We search for the biaxial strain in the (0001) plane that brings the Fermi velocity of TiS2 (P-3m1) to 3.368 ×10⁵ m/s, within 0.040 ×10⁵ m/s, using LDA calculations in CP2K. The available settings are limited to 0, +1, +2 and +3 %.

At +1 %, the first run yields 3.653 ×10⁵ m/s.
The result exceeds the target, but one run cannot show the direction. A second run, at +3 %, yields 3.136 ×10⁵ m/s.
A linear estimate from the last two runs gives about +2.1 %. The closest setting available is +2 %, which yields 3.386 ×10⁵ m/s.
This lies within the tolerance, and the search is complete.